The task in this exercise is to find the pressure that brings the density of WMoTe4 (P-6m2) to 9.09 g/cm³, to within 0.04 g/cm³, using rev-vdW-DF2 as implemented in Quantum ESPRESSO. Calculations are available only at the following settings: 0, 1, 2, 3 and 4 GPa.

At 0 GPa, the first result is 8.52 g/cm³.

Recall that pressure raises the density. The value so far being too low, the next run takes 2 GPa, and the result is 8.93 g/cm³.

Next, a straight line through the two latest points suggests about 2.8 GPa. The nearest available choice, 3 GPa, yields 9.08 g/cm³.

With this result inside the tolerance, the search ends after three runs.

Below, the runs just described are set out in the order they were performed.

```
pressure (GPa)  density (g/cm³)
0                          8.52
2                          8.93
3                          9.08
```